This section asks which biaxial strain in the (001) plane gives GeO2 (rutile) a minimum optical phonon frequency of 159.11 cm⁻¹, within 0.60 cm⁻¹, and answers it with PBEsol calculations in VASP. Calculations can be done at -1.2, 0, +1.2 and +2.4 % and at no other setting.

The first value, obtained at 0 %, is 150.68 cm⁻¹.

The value is too low. Since a single run does not show the direction, a second one follows at +2.4 % and gives 158.90 cm⁻¹. The result lies close enough to 159.11 cm⁻¹, so the search stops after two runs.